# Determination of the biaxial strain in the (10-10) plane at which Zr2InS3 (P-3m1) attains a prescribed volume per atom

The aim is to find the biaxial strain in the (10-10) plane that brings the volume per atom of Zr2InS3 (P-3m1) to 21.9 Å³, within 0.1 Å³. This is done by a sequence of calculations with PBE in Quantum ESPRESSO 7.5. The settings open to calculation are restricted to -0.8, 0, +0.8 and +1.6 %.

A first calculation is made at 0 %, giving 22.1 Å³.

Because the current result is too high and stretching a crystal usually gives it more volume, the search proceeds to −0.8 %. The value found there is 21.8 Å³. With this result the target of 21.9 Å³ is reached within the tolerance, and the search is ended.